The aim is the biaxial strain in the (0001) plane that brings the in-plane stress of Ti3Ga (P6_3/mmc) to 1.96 GPa within 0.30 GPa. The calculations use PET-OMat-S in UPET. Calculations are available only at -1.5, -0.75, +0.75 and +1.5 %.

At +0.75 %, the first calculation yields 1.01 GPa. It is known that more stretching needs more tensile stress. As the result was too low, the search moved to +1.5 % and obtained 2.68 GPa. The search ends unsuccessfully: +0.75 % and +1.5 % are neighbours whose results enclose 1.96 GPa, yet both miss the tolerance. Interpolating linearly gives about +1.18 %. Of the two, +1.5 % is closer, at 2.68 GPa.